Using PBEsol in the unnamed plane-wave code, we look for the uniaxial strain along z that brings the band gap of NaF (rock salt) to 6.12 eV, within 0.01 eV. We restrict the search to -3, -2.5, -2, -1, -0.5, 0, +0.5, +1, +1.5, +2, +2.5 and +3 %, since these are the only settings at which a run is possible.

A first calculation at 0 % gives 6.20 eV. The result is above the target. To find the direction, we run at -0.5 % as well, and obtain 6.22 eV. A linear estimate from the last two runs points to about +2.00 %. We run at +2 %, the closest setting we have, and get 6.09 eV. We fit a straight line to the last two runs and read off about +1.42 %. The run at +1.5 %, nearest to that, gives 6.12 eV. We are now within the tolerance, so no further run is needed. The search takes four runs in total.